At what biaxial strain in the (001) plane would the density of WSiGe (I4mm) reach 11.056 g/cm³, within 0.020 g/cm³? Calculations with LAK in VASP were used to find out. Only a fixed set of settings was available for the simulations: -0.75, 0, +0.75 and +1.5 %.

The initial run was made at +1.5 % and gave 10.671 g/cm³. With the current value too low, the search drew on a basic fact: stretching a crystal usually lowers its density. Following it, the next run was made at 0 % and gave 10.934 g/cm³. A straight line through the last two runs reached the target at about −0.70 %. The nearest available setting was −0.75 %, which gave 11.066 g/cm³. With that, the target of 11.056 g/cm³ was met, and the search stopped.